# Selecting from crystals of two elements by volume per atom

Which of 8 crystals of two elements has a volume per atom of 29.65 Å³, within 0.60 Å³? The volume per atom is calculated for one candidate at a time with PBE+D3 in GPAW. Below, each candidate appears with its known mean atomic mass.

| candidate | structure | mean atomic mass (u) |
|---|---|---|
| ZnTe | wurtzite | 96.49 |
| NaSn2 | I4/mmm | 86.80 |
| GeO2 | rutile | 34.88 |
| LiCl | wurtzite | 21.20 |
| LaPb3 | Cu3Au type | 190.13 |
| MgO | zinc blende | 20.15 |
| SnS2 | CdI2 type | 60.94 |
| MgCu2 | cubic Laves | 50.47 |

Guiding the choice is a trend seen in earlier results for crystals of two elements: a higher mean atomic mass mostly goes with a larger volume per atom.

For NaSn2, the first candidate, the result is 27.09 Å³. The next candidate, ZnTe, has a higher mean atomic mass (96.49 u), as the last result was too low. It gives 28.30 Å³. Too low. Moving to a higher mean atomic mass, the next choice is LaPb3 (190.13 u), which yields 29.56 Å³. Since the result falls within the tolerance of the target, this crystal is the answer and the search ends.